Which of 10 films with (110) faces that contain selenium has a work function of 4.47 eV, within 0.05 eV? Candidates are calculated one by one with PBE in the unnamed plane-wave code.

Mean nearest-neighbour distance of the candidates, from earlier calculations:

```
candidate        crystal structure                     film  mean nearest-neighbour distance (Å)
AgSe(110)              zinc blende                   10.5 Å                                2.542
Sb4Te3Se3(110)                C2/m                   10.5 Å                                2.774
CdSe(110)                        –   8 Å, Se at the surface                                2.689
Ag5Se3S2(110)                    –   10 Å, S at the surface                                2.455
Hf3V3Se4O8(110)                  –   7 Å, Se at the surface                                2.045
Cd2TeSe(110)                     –   8 Å, Te at the surface                                2.812
Ag5Te2Se3(110)                   –  10 Å, Te at the surface                                2.595
In2TeSe(110)                P4/mmm                   12.2 Å                                2.921
PbSe(110)                rock salt                    6.6 Å                                3.026
Ag5Se3Br2(110)                   –  10 Å, Br at the surface                                2.561
```

The choice follows a trend seen before in films with (110) faces that contain selenium. A larger mean nearest-neighbour distance there mostly means a smaller work function. The first crystal calculated is Ag5Se3Br2(110), with a work function of 5.82 eV. This is too high, so a crystal with a larger mean nearest-neighbour distance comes next: In2TeSe(110), whose mean nearest-neighbour distance is 2.921 Å. It gives 4.49 eV. Match found after two runs: this is the crystal that was sought.